## A target elastic constant C12 among crystals of space group P3m1

I wanted one of 8 crystals of space group P3m1 with an elastic constant C12 of 140.1 GPa, within 4.0 GPa. The candidates were calculated one by one with PBEsol in the unnamed code.

From earlier calculations we already know the mean nearest-neighbour distance of every candidate:

| candidate | mean nearest-neighbour distance (Å) |
|---|---|
| TaVN | 2.05 |
| TaNb2MoC2 | 2.15 |
| Zn3CdSe2S2 | 2.38 |
| HfTa2SiC4 | 2.01 |
| TiTa3N2 | 2.13 |
| Mg2AsI | 2.61 |
| HfMoPC | 2.30 |
| AlIn2Sb2P | 2.59 |

Among crystals of space group P3m1, the earlier data show mean nearest-neighbour distance and elastic constant C12 mostly moving in opposite directions: a larger mean nearest-neighbour distance usually means a lower elastic constant C12. The choice of candidates follows that.

AlIn2Sb2P comes first, at 35.4 GPa.

That's below the target. Next is TiTa3N2, whose mean nearest-neighbour distance is smaller at 2.13 Å, and it gives 142.9 GPa.

This one meets the target of 140.1 GPa, so the search ends here after two runs.